To find the biaxial strain in the (0001) plane at which CoCl2 (R-3m) has a density of 3.645 g/cm³ (within 0.006 g/cm³), I did a series of rev-vdW-DF2 runs with VASP. Bear in mind that the only settings available for runs are -2.25, -1.5, -0.75 and 0 %.

I started at -2.25 %, which gave 3.719 g/cm³.

So far the value had come out too high. As stretching a crystal usually lowers its density, the sensible next step was -0.75 %, and that run gave 3.641 g/cm³.

That falls within the tolerance, so no further runs were needed.